**Adjustment of number of layers to reach the required electron affinity of MgCl2 (CdI2 type)**

The task is to determine the number of layers that brings the electron affinity of MgCl2 (CdI2 type) to 1.76 eV within 0.01 eV. All runs use rSCAN in VASP. Before these calculations, all structures had been relaxed with rev-vdW-DF2. The set of permitted settings is 1, 2, 3 and 4 layers. Runs outside this set are not possible.

A first calculation at 2 layers returns 1.92 eV. With the value too high and no direction yet known, the next setting is 4 layers. Result: 2.02 eV. The result moved away from the target, so the search reverses to 1 layer, which gives 1.76 eV. This is within tolerance of the target, and the search ends.